The biaxial strain in the (100) plane needed for a chosen band gap in TiO2 (I4_1/amd)

The question is at which biaxial strain in the (100) plane the band gap of TiO2 (I4_1/amd) reaches 2.51 eV, within 0.01 eV. We answer it with r2SCAN calculations in the unnamed plane-wave code. The available runs are at -1.5, 0, +1.5 and +3 % only.

Run one, at 0 %: 2.53 eV. That is too high. One run does not tell us which way to go, so we try +1.5 % next and get 2.57 eV. That step went the wrong way, so we try −1.5 %, on the other side. It gives 2.51 eV. The result matches 2.51 eV within the tolerance, which ends the search after three runs.